Which of the 11 crystals that contain antimony has an elastic constant C12 within 1.00 GPa of 24.80 GPa? I calculated the candidates in turn with PBE+D3(BJ), using GPAW. Listed here is the volume per atom of each candidate, as obtained in earlier calculations.

| candidate | structure | volume per atom (Å³) |
|---|---|---|
| Sb2S3 | R-3m | 23.52 |
| InSbTeSe2 | R3m | 27.31 |
| Al3SbAs2 | I-4m2 | 24.76 |
| BiSbI6 | R3 | 41.28 |
| SbAsTeSe2 | R3m | 25.59 |
| InSbSe3 | R3m | 25.56 |
| Sb2I3Cl3 | P31m | 34.98 |
| Sb2TeSeS | R3m | 26.69 |
| BiSbTe3 | R3m | 32.33 |
| BiSbTeSe2 | R3m | 28.77 |
| CaMg2Sb2 | P-3m1 | 27.32 |

The choice of the next candidate is guided by earlier results for crystals that contain antimony, in which a larger volume per atom mostly coincided with a lower elastic constant C12.

The calculation for BiSbI6, the first candidate, gives 7.86 GPa.

That is too low, so the next candidate should have a smaller volume per atom: BiSbTeSe2, at 28.77 Å³. It gave 24.21 GPa.

This crystal is therefore the one that was sought.